### Finding the pressure that gives MnSnO3 (R-3) a target lattice parameter c

This section searches for the pressure at which MnSnO3 (R-3) has a lattice parameter c of 14.19 Å, within 0.04 Å. The runs use SevenNet-0 in SevenNet. No values are stored for settings other than 0, 3, 6, 9 and 12 GPa.

Starting at 0 GPa gives a value of 14.73 Å. It is known that pressure usually shortens the lattice parameters. With the current value too high, the next setting is 6 GPa, and it gives 14.36 Å. Drawing a straight line through the last two results puts the target near 8.8 GPa. The closest setting on offer, 9 GPa, gives 14.18 Å. With the target of 14.19 Å met within the tolerance, the search ends.